This search goes through 13 crystals of space group Cccm, calculating one formation energy at a time with PBEsol in VASP, until one comes within 0.04 eV/atom of −0.35 eV/atom. The volume per atom of each candidate is known from earlier calculations and is listed below.

| candidate | volume per atom (Å³) |
|---|---|
| HfNiIrSi2 | 14.237 |
| Sc2GeTe4 | 28.064 |
| Al4NiAu | 15.323 |
| CaGa2S4 | 21.343 |
| Al4CuAu | 15.830 |
| Al4AuPt | 16.563 |
| Ga2PbTe4 | 30.920 |
| Al4AuPd | 16.466 |
| Zr2HfTiN4 | 11.103 |
| SnBi2Se4 | 28.500 |
| YSc2InN4 | 12.334 |
| HfCoNiSi2 | 13.076 |
| HfNiRuSi2 | 14.195 |

We can narrow the search with a trend seen in earlier results for crystals of space group Cccm: those with a larger volume per atom mostly also have a higher formation energy. For Zr2HfTiN4, the first candidate, the calculated formation energy is −1.94 eV/atom. Since the result is below the target, we look for a larger volume per atom. Ga2PbTe4, at 30.920 Å³, gives −0.30 eV/atom. The linear estimate from the last two results is a volume per atom of about 30.316 Å³. The closest remaining candidate is SnBi2Se4, with 28.500 Å³, and it yields −0.31 eV/atom. This result meets the tolerance, so this crystal is the one we wanted.